## Matching a required volume per atom within a set of crystals of four elements

Candidates: 11 crystals of four elements. Wanted: a volume per atom of 28.71 Å³, allowing 0.70 Å³. Each is calculated in turn with MACE-MPA-0+D3(BJ) in MACE. The mean atomic mass of each candidate is already known:

| candidate | mean atomic mass (u) |
|---|---|
| LiTa2AgO6 (R3) | 57.27 |
| PrSc3B4O12 (R32) | 25.55 |
| ZnCd3Te2Se2 (Cmm2) | 101.97 |
| Ba2ScNbO6 (Pmm2) | 50.85 |
| AlGaIn2Te4 (P3m1) | 104.59 |
| MgGe2SnN4 (Cm) | 43.04 |
| Na2Sb2Te3Se (Pm) | 93.91 |
| Bi2Sb2Te3Se3 (Pm) | 128.12 |
| ZnSnAsP (I2_12_12_1) | 72.50 |
| RbNaSeO4 (P-3m1) | 35.92 |
| Ca2TaBiO6 (Amm2) | 56.61 |

Earlier results for crystals of four elements show that those with a higher mean atomic mass mostly have a larger volume per atom. Used this to choose the next candidate.

Run 1: PrSc3B4O12, with a volume per atom of 11.15 Å³. Going to a higher mean atomic mass because the value is too low: Na2Sb2Te3Se, mean atomic mass 93.91 u, result 28.87 Å³. This crystal meets the target of 28.71 Å³. Search ended after two runs.